This search goes through 9 crystals that contain tellurium to find one with a band gap of 0.788 eV, within 0.030 eV. The band gap is calculated with PBE in GPAW 26.7.0, one candidate at a time. One detail to keep in mind is that the crystal structures were relaxed with PBEsol before these calculations were made.

We already know the mean atomic mass of all candidates. It is listed below.

```
candidate	structure	mean atomic mass (u)
Ge2Sb2Te5	Cm	114.09
GeSnTeS	R3m	87.75
HgPb2Te2Se	P3m1	158.19
CdTe	I-4m2	120.00
Mg5HgTeSe4S	Cm	66.47
Sc4Te3Se3	C2	79.95
Zn3CdTe2S2	Cmm2	78.48
Cd6Te2Se3S	Cm	99.89
GaInTe3	C2/m	113.47
```

Since earlier results for crystals that contain tellurium show that a higher mean atomic mass mostly comes with a smaller band gap, the mean atomic mass gives us a hint about where to look. As a first try, Ge2Sb2Te5 gives 0.000 eV. This is too low, so a crystal with a lower mean atomic mass is taken next: Zn3CdTe2S2, with 78.48 u. It gives 0.777 eV. This is the crystal we were looking for, so the search is finished.